### Searching yttrium-doped crystals that contain oxygen for one with the wanted change in volume per atom

I looked for one of 11 yttrium-doped crystals that contain oxygen with a change in volume per atom of 2.33 % within 0.20 %, calculating the candidates one by one with r2SCAN in VASP.

From earlier calculations, the distance to the site's neighbours of each candidate is as follows:

| candidate | crystal structure | defect | mean distance to neighbours (Å) |
|---|---|---|---|
| MgZnCd2O4 | Pm | Y-doped, cell of 32 atoms | 2.150 |
| SrSiO3 | cubic perovskite | Y-doped, cell of 40 atoms | 2.542 |
| LaNbO4 | C2/c | Y-doped, cell of 24 atoms | 2.398 |
| CdO | rock salt | Y-doped, cell of 32 atoms | 2.303 |
| HfSiO4 | Cmmm | Y-doped, cell of 24 atoms | 2.185 |
| Zr3HfO8 | Pmm2 | Y-doped, cell of 24 atoms | 2.264 |
| LaTiNO2 | I2_12_12_1 | Y-doped, cell of 30 atoms | 2.369 |
| La2O3 | Ia-3 | Y-doped, cell of 40 atoms | 2.325 |
| ZrHfO4 | Pban | Y-doped, cell of 24 atoms | 2.282 |
| MgZn2O3 | P3m1 | Y-doped, cell of 36 atoms | 2.164 |
| LaCeO2 | R-3m | Y-doped, cell of 28 atoms | 2.378 |

Earlier results for yttrium-doped crystals that contain oxygen show that those with a larger distance to the site's neighbours mostly have a smaller change in volume per atom, and I used that to guide the choice.

Y-doped HfSiO4 was calculated first and gave a change in volume per atom of 3.07 %.

Too high, so I moved to a crystal with a larger distance to the site's neighbours, namely Y-doped Zr3HfO8 (2.264 Å), which gave 2.38 %.

So this is the crystal in question, and the search ended after two runs.